This section determines the biaxial strain in the (10-10) plane required for InSe (R3m) to reach a strain normal to the plane of 0.61 % within 0.10 %. All runs were performed in VASP at the HSE06+D3 level. Runs can be carried out at -2.4, -1.2, +1.2 and +2.4 % and at no other settings.

The search was started at −2.4 %, where a value of 1.09 % was obtained. It is known that a crystal that is stretched in a plane usually gets thinner across it. Because the current value is too high, −1.2 % was chosen next, and it yielded 0.56 %. The required value of 0.61 % is reproduced within the tolerance. No further settings were tried. An exact value of 0.61 % would be expected at approximately −1.31 %, by interpolation between the runs.